Among 9 crystals of three elements, we want one whose refractive index comes to 2.33, within 0.03. The calculations use r2SCAN in the unnamed code, one candidate at a time.

From earlier calculations we already know the band gap of each candidate. Here they are:

| candidate | structure | band gap (eV) |
|---|---|---|
| Zr3SnO8 | I-42m | 4.455 |
| ZrSnO4 | I4_1/a | 3.952 |
| Zn3BeTe4 | P-43m | 2.287 |
| BaTiO3 | P4mm | 2.228 |
| AlIn3P4 | P-43m | 1.687 |
| MgGa2O4 | R3m | 3.309 |
| ThZr2O6 | C2/m | 5.019 |
| HfSiO4 | F-43m | 5.348 |
| SrTiO3 | cubic perovskite | 2.261 |

We can use a trend seen in earlier results for crystals of three elements. Those with a larger band gap mostly have a lower refractive index, which tells us where to look.

We begin with ThZr2O6, and the result is 2.04. To bring the value up, we go to a crystal with a smaller band gap: ZrSnO4, at 3.952 eV. This gives 2.19. A straight line through the last two results puts the target at a band gap of about 2.956 eV. Of the crystals left, MgGa2O4 comes nearest, with 3.309 eV, and it gives 1.89. This time the rule of thumb did not work: the result for MgGa2O4 moved away from the target. Other things besides the band gap matter, and the search goes on. To bring the value up, we go to a crystal with a smaller band gap: BaTiO3, at 2.228 eV. This gives 2.34. This crystal meets the target of 2.33, so no more candidates need to be checked. In total the search took four runs.